# Finding the shear strain between [11-20] and [0001] that gives Fe3Co2Pt (P-3m1) a chosen mean nearest-neighbour distance

At which shear strain between [11-20] and [0001] does the mean nearest-neighbour distance of Fe3Co2Pt (P-3m1) reach 2.467 Å, within 0.001 Å? This section answers the question with PET-OMat-S calculations in UPET. The runs can only be made at the following settings: 0, +1.12, +2.25 and +3.38 %.

As a starting point, we take 0 %. The result is 2.476 Å.

The first run was made at an extreme setting, and the result was above the target. This leaves settings on one side only. We therefore try +2.25 % next and obtain 2.473 Å.

We are closer now, but not yet there. Going further in the same direction, to +3.38 %, yields 2.467 Å.

Since this is close enough to 2.467 Å, the search is complete.